**Screening of crystals of space group I4/mmm for a specified mean nearest-neighbour distance**

To find which of 9 crystals of space group I4/mmm reaches a mean nearest-neighbour distance of 2.688 Å to within 0.040 Å, candidates were calculated in turn using PBEsol as implemented in Quantum ESPRESSO. The candidates are listed below together with their known mean atomic masses.

| candidate | mean atomic mass (u) |
|---|---|
| TaAl2 | 78 |
| CaNi2P2 | 44 |
| Pt2Sn | 170 |
| Na3Sb | 48 |
| SiO2 | 20 |
| Ni2Cu2Ru | 69 |
| Sr2Ti2Bi2OF2 | 83 |
| CrH2 | 18 |
| V2O5 | 26 |

Among crystals of space group I4/mmm, a higher mean atomic mass has in earlier results mostly gone with a larger mean nearest-neighbour distance, which served as a guide in choosing the next candidate. For Ni2Cu2Ru, the first crystal calculated, the mean nearest-neighbour distance is 2.466 Å. Too low a value calls for a higher mean atomic mass, so Sr2Ti2Bi2OF2, with 83 u, follows and gives 2.421 Å. For Sr2Ti2Bi2OF2, the value went in the opposite direction to that expected, so the mean atomic mass alone does not determine the outcome. As the value is below the target, Pt2Sn is chosen next for its higher mean atomic mass of 170 u, and it gives 2.697 Å. Its result meets the target of 2.688 Å within the tolerance, which identifies it as the crystal sought.